The aim is to find the biaxial strain in its plane for which GeS2 (single layer) has an electron affinity of 3.776 eV, to within 0.020 eV. Calculations with HSE06, carried out in VASP, serve this purpose. Prior to these calculations, the structures were relaxed with PBE. Results can be obtained at -0.8, 0, +0.8 and +1.6 %, and at no other settings.

The starting point is 0 %, which gives 3.900 eV. The value exceeds the target, but one run gives no indication of the direction to take. A second run at -0.8 % gives 3.762 eV.

This agrees with the target within the tolerance, so no further calculation is required. The exact target of 3.776 eV would, according to interpolation between the runs, be attained at about -0.719 %.